Finding a target effective hole mass among crystals of space group P3m1

Which of 13 crystals of space group P3m1 has an effective hole mass of 0.116 mₑ, within 0.010 mₑ? I calculated the effective hole mass with PBEsol in ABINIT 10.8.3, one candidate at a time.

The following table shows, for every candidate, the minimum direct gap known from earlier calculations.

```
candidate  minimum direct gap (eV)
MgCdSe2                       1.30
MgZn2S3                       2.26
Ga5InP6                       0.85
Al3GaSb4                      0.43
MgZn2Te3                      1.31
GaBSbP                        0.83
MgCd3SeS3                     0.99
LiSbS2                        0.75
CdPbTeSe                      1.31
MgZn2Se3                      1.45
CaMg2BiAs                     0.55
MgBeSe2                       2.55
Al6SbAs4P                     0.52
```

For crystals of space group P3m1, earlier results indicate that a larger minimum direct gap mostly goes with a larger effective hole mass, and I chose the candidates with this in mind. My first calculation was for MgZn2S3. The result is 0.438 mₑ. Too high, so I looked for a smaller minimum direct gap and took LiSbS2 (0.75 eV). The result is 0.120 mₑ. This crystal is the one I was looking for.